**Finding a crystal with a given maximum zone-centre phonon frequency without LO shift among crystals that contain zirconium**

Of 10 crystals that contain zirconium, one was sought with a maximum zone-centre phonon frequency without LO shift of 425 cm⁻¹, within 10 cm⁻¹. The maximum zone-centre phonon frequency without LO shift was calculated candidate by candidate, using PET-OMat-S in UPET. Earlier calculations had given the bulk modulus for every candidate. These values are listed below.

| candidate | bulk modulus (GPa) |
|---|---|
| ZrHfRuN3 (P3m1) | 255 |
| ZrTa2Nb2WN6 (P-6) | 280 |
| ZrMoSi3Ge (Amm2) | 142 |
| LiZrTa (P6_3/mmc) | 92 |
| ZrSi2N3 (P-3m1) | 222 |
| ZrRuSi2 (Pmn2_1) | 170 |
| Mg4ZrSi2SnN8 (P1) | 139 |
| Zr6C5N (C2/m) | 218 |
| Zr3HfCu2 (P2/m) | 105 |
| ZrWSi2Ge2 (Amm2) | 136 |

Earlier results for crystals that contain zirconium showed that those with a higher bulk modulus mostly had a higher maximum zone-centre phonon frequency without LO shift. This guided the choice of candidates. A first calculation on Zr6C5N gave a maximum zone-centre phonon frequency without LO shift of 635 cm⁻¹. Since the value was too high, the next candidate needed a lower bulk modulus. Mg4ZrSi2SnN8, at 139 GPa, was run and gave 811 cm⁻¹. The run on Mg4ZrSi2SnN8 did not follow the rule of thumb and took the result away from the target. Other factors besides the bulk modulus were at work. The search went on. To bring the value down toward the target, a lower bulk modulus was tried: LiZrTa, at 92 GPa, which gave 423 cm⁻¹. That matched the target of 425 cm⁻¹ within the tolerance, and the search among crystals stopped here.